To find the biaxial strain in the (0001) plane for which the Fermi velocity of ZrTe2 (CdI2 type) equals 5.17 ×10⁵ m/s within 0.04 ×10⁵ m/s, we run a series of r2SCAN calculations in GPAW. The geometries were taken from an earlier relaxation carried out with PBE+D3(BJ). Runs are only possible at the following settings: 0, +1, +2 and +3 %.

At +3 %, the starting point, the result is 4.24 ×10⁵ m/s. With the first run already at an end of the range and its value too low, there was just one direction left to go. Moving that way to +2 % gave 4.54 ×10⁵ m/s. From a linear estimate based on the last two runs, the target lies at about -0.1 %. Running at 0 %, the nearest available setting, yields 5.14 ×10⁵ m/s. This is close enough to the target of 5.17 ×10⁵ m/s, within the tolerance, and the search ends after three runs.